For ZnRh2O4 (spinel) we search for the biaxial strain in the (001) plane that gives a volume per atom of 11.497 Å³ within 0.010 Å³. Each run is a CHGNet 0.3.0 calculation in the chgnet package. Calculations can be done at -2, -1, 0, +1 and +2 %, and at no other setting.

The first run, at +2 %, gives 11.694 Å³.
Our last value was too high, and since stretching a crystal usually gives it more volume, we know where to look next. The run at +1 % gives 11.624 Å³.
A linear estimate from the last two runs points to about -0.8 %. We run at the closest available setting, -1 %, and get 11.492 Å³.
This is close enough. The answer is -1 %, with 11.492 Å³.

To keep the record complete, every run described above appears in the table below, earliest first.

```
strain (%)  volume per atom (Å³)
2                         11.694
1                         11.624
-1                        11.492
```